### Finding the biaxial strain in the (001) plane that gives ZnCdP2S6 (C2) the strain normal to the plane we want

We want the biaxial strain in the (001) plane at which the strain normal to the plane of ZnCdP2S6 (C2) reaches 0.77 %, within 0.08 %, and we find it with PET-OMat-S+D3(BJ) calculations in UPET 0.3.1. The settings we can actually compute are -2, -1, +1 and +2 %, and that is the full list.

We start at +2 % and get −0.87 %. Right now we are too low. Here the physics helps: a crystal that is stretched in a plane usually gets thinner across it. That points us to −1 %, which gives 0.38 %.

We take a linear estimate through the last two runs: about −1.9 %. The nearest available setting, −2 %, gives 0.80 %. That is within the tolerance, so we stop here after three runs.